For WMo3N4 (P-6m2), the mean nearest-neighbour distance depends on the biaxial strain in the (0001) plane. The aim is a mean nearest-neighbour distance of 2.1817 Å, within 0.0020 Å. We calculate it with MACE-MPA-0 in MACE. Only the settings -3, -1.5, 0, +1.5 and +3 % can be computed. Values between them are not available.

At 0 %, the starting point, the value is 2.1600 Å.

So far the result is too low. It is known that stretching a crystal usually moves its atoms apart. The search therefore moves to +3 %. The value there is 2.1810 Å.

This lies within the tolerance of the target, so the search ends.